# A target electron affinity among sheets that contain chlorine

The search covers 10 sheets that contain chlorine and seeks an electron affinity of 3.8 eV, within 0.1 eV. The electron affinity of each candidate is calculated separately with rev-vdW-DF2 in Quantum ESPRESSO. The following table reports the band gap of each candidate from earlier calculations.

```
candidate	form	band gap (eV)
PbCl2	parallel, Cl over a deeper Cl	2.836
Ge2NCl	single layer	1.044
ZnGeCl6	2 layers	2.311
Cd3Br4Cl2	single layer	3.300
ZnCl2	2 layers	4.211
WCl2O2	2 layers	2.035
CdCl2	single layer	3.794
MgCl2	single layer	5.937
ZrNCl	single layer	1.907
AgPb4ClO4	2 layers	2.595
```

For sheets that contain chlorine, earlier results indicate that the band gap and the electron affinity mostly move in opposite directions: a larger band gap tends to accompany a smaller value of electron affinity. The choice of candidates follows this.

The search starts with Ge2NCl, whose electron affinity comes out as 4.7 eV. Because the result is too high, ZnGeCl6 is calculated next. Its band gap of 2.311 eV is larger, and it yields 5.5 eV. Contrary to the rule of thumb, ZnGeCl6 lies further from the target than the previous candidate. Other factors besides the band gap evidently matter, and the search goes on. Because the result is too high, ZnCl2 is calculated next. Its band gap of 4.211 eV is larger, and it yields 3.7 eV. This crystal matches the target 3.8 eV, so the search stops here after three runs.